To find the biaxial strain in the (010) plane that gives Hg2SeS (Cm) a density of 7.893 g/cm³ (within 0.008 g/cm³), I ran a series of LDA calculations in CP2K. The set of settings is fixed at 0, +0.8, +1.6 and +2.4 %, and runs outside that set are not possible.

The first run, at 0 %, gives 8.051 g/cm³. The value so far is too high. Since stretching a crystal usually lowers its density, the next setting to try is +0.8 %, which gives 7.998 g/cm³. Fitting a straight line to the last two runs gives roughly +2.38 %. Taking the nearest available setting, +2.4 %, the result is 7.891 g/cm³. That is within tolerance of the target, so the search stops here.

Below is a summary of the runs discussed so far, listed in the order they were done.

| strain (%) | density (g/cm³) |
|---|---|
| 0 | 8.051 |
| 0.8 | 7.998 |
| 2.4 | 7.891 |